Goal: among 13 crystals of space group C2/m, one with a mean nearest-neighbour distance of 2.97 Å, within 0.04 Å. I run PBE in GPAW 26.7.0 on the candidates one after the other.

The table below gives the mean atomic mass of each candidate, which I already had.

```
candidate  mean atomic mass (u)
CrFeB8                    19.43
NbCuO3                    40.89
NbReSi4                   65.24
LiAg3Br4                  81.27
Li2As3                    47.73
SiGeSn2                   84.53
SiGe4SnN8                 39.24
MgZnSnSe4                 74.90
Si3C                      24.07
Mn4AlGaB4                 35.97
AlCu2Pt                   87.29
ZnCu2                     64.16
Mg3Bi2                    98.17
```

Earlier results for crystals of space group C2/m show that those with a higher mean atomic mass mostly have a larger mean nearest-neighbour distance. I use this to choose the next candidate.

1. Candidate 1 is CrFeB8. Result: 1.78 Å.
2. Below target. Next candidate: Mg3Bi2, mean atomic mass 98.17 u, which is higher. It gives 2.99 Å.

That matches 2.97 Å within tolerance, so I have my crystal.